# Choosing the strain along [11-20] under uniaxial stress that gives Ti4In2CN (P-3m1) a target transverse strain

For Ti4In2CN (P-3m1), we look for the strain along [11-20] under uniaxial stress at which the transverse strain comes to 0.47 %, allowing a deviation of 0.07 %. Each run uses PBEsol in VASP. Calculations are available only at the following settings: -3, -1.5, +1.5 and +3 %.

At -1.5 %, the first result is 0.33 %. So far the result is too low. We know that a crystal that is stretched in one direction usually shrinks across it. Following that, the next run uses -3 % and yields 0.66 %. Both neighbours, -3 % and -1.5 %, miss the target of 0.47 %, although it lies between their results. The nearer is -1.5 %, with 0.33 %. By linear interpolation, the target would be met at about -2.1 %.